**Tuning the band gap of GaIn3O6 (R3) by biaxial strain in the (0001) plane**

Looking for the biaxial strain in the (0001) plane that gives GaIn3O6 (R3) a band gap of 3.070 eV (within 0.010 eV). Using HSE06@PBE in GPAW 26.7.0. Crystal structures: relaxed with PBEsol first. The values here were calculated on those. We can compute at -3, -2, -1 and 0 % and at no other settings.

Run 1, at -3 %, gives 3.114 eV.

Too high at the first run, which sat at the edge of the settings. So we can only go one way. The next run uses -1 %. Result: 3.022 eV.

By a straight line through the last two points, the target lies at about -2.0 %. The run at -2 %, the closest setting available, gives 3.073 eV.

That is within the tolerance. We stop here.